Aim: find which of 12 crystals of space group F-43m has a formation energy of -2.4766 eV/atom, within 0.1000 eV/atom. The formation energy is calculated with MACE-MPA-0 in MACE, one candidate at a time. For each candidate, earlier calculations provide the mean nearest-neighbour distance. These values are listed below.

<table>
<tr><th>candidate</th><th>mean nearest-neighbour distance (Å)</th></tr>
<tr><td>Ni2CuSn</td><td>2.5902</td></tr>
<tr><td>TiGeO4</td><td>1.7587</td></tr>
<tr><td>NiCuRh4S8</td><td>2.2780</td></tr>
<tr><td>SiGeO4</td><td>1.6355</td></tr>
<tr><td>TaCo4Mo</td><td>2.4901</td></tr>
<tr><td>MgAl4HgO8</td><td>1.9668</td></tr>
<tr><td>NaScHfTiO6</td><td>2.1117</td></tr>
<tr><td>Co4NiCuS8</td><td>2.2269</td></tr>
<tr><td>GaNiPtRe</td><td>2.6484</td></tr>
<tr><td>SnSiO4</td><td>1.6708</td></tr>
<tr><td>BaSrTiNbO6</td><td>2.1864</td></tr>
<tr><td>GaCoNiCu</td><td>2.4827</td></tr>
</table>

Earlier data on crystals of space group F-43m: mean nearest-neighbour distance and formation energy mostly rise together. So a larger mean nearest-neighbour distance points to a higher formation energy. This guides the selection.

First candidate: GaCoNiCu. Its formation energy comes out at -0.0596 eV/atom.

This is too high. The next choice is TiGeO4, whose mean nearest-neighbour distance is smaller, at 1.7587 Å. It gives -2.4647 eV/atom.

The candidate TiGeO4 gives -2.4647 eV/atom, which meets the target of -2.4766 eV/atom. The search used two runs.